Goal: find the biaxial strain in its plane at which the band gap of InClO (single layer) is 3.955 eV, give or take 0.020 eV. The calculations are done with HSE06 in VASP. The crystal structures had been relaxed with PBE before these calculations. Only a fixed set of settings is available for runs, namely -1.2, 0, +1.2 and +2.4 %.

Our first run is at 0 %, with a result of 3.989 eV. That is too high, and from one run we cannot tell which way to go, so the second run is at +2.4 %. It gives 3.803 eV. With 0 % and +2.4 % on either side of the target, +1.2 % is the natural next step. It gives 3.901 eV. This search finishes without a setting inside the tolerance. The closest result is 3.989 eV, from 0 %. The target of 3.955 eV falls between the results of the neighbouring settings 0 % and +1.2 %, and a straight-line estimate places it near +0.5 %.